**The minimum direct gap of Ba2CaAs2 (Cmc2_1) as the biaxial strain in the (001) plane is varied**

Using SIESTA 5.4.2 and PBE+D3, we look for the biaxial strain in the (001) plane at which the calculated minimum direct gap of Ba2CaAs2 (Cmc2_1) equals 1.10 eV, allowing a deviation of 0.01 eV. The crystal structures used here had been relaxed beforehand with PBEsol. The calculations in this exercise can only be run at the following settings: 0, +1.2, +2.4 and +3.6 %.

As a starting point we take 0 %, and the result is 1.03 eV.

Run one took an extreme setting and fell short. Settings on one side are all that is left. Trying +2.4 % gives 1.10 eV.

This meets the target of 1.10 eV within the tolerance, and the search is complete.